This search asks which biaxial strain in the (0001) plane gives La2O3 (P-3m1) a mean nearest-neighbour distance of 2.3931 Å, to within 0.0030 Å. Each step is a PBEsol calculation in VASP. Only the settings -2.4, -1.2, 0, +1.2 and +2.4 % are available for calculation.

A first calculation at +1.2 % yields 2.4357 Å. So far the result is too high, and physics points the way: stretching a crystal usually moves its atoms apart. The search therefore tries 0 % and obtains 2.4176 Å. A straight line through the last two runs reaches the target at about −1.6 %. The nearest available setting is −1.2 %, and it gives 2.4000 Å. The change moved the result toward the target but not all the way. A run at −2.4 % gives 2.3827 Å. Neither −2.4 % nor −1.2 % hits the target within the tolerance, although these neighbouring settings bracket 2.3931 Å. The closest result belongs to −1.2 %, at 2.4000 Å. Drawing a straight line between the two gives an estimate of about −1.7 % for where the target lies.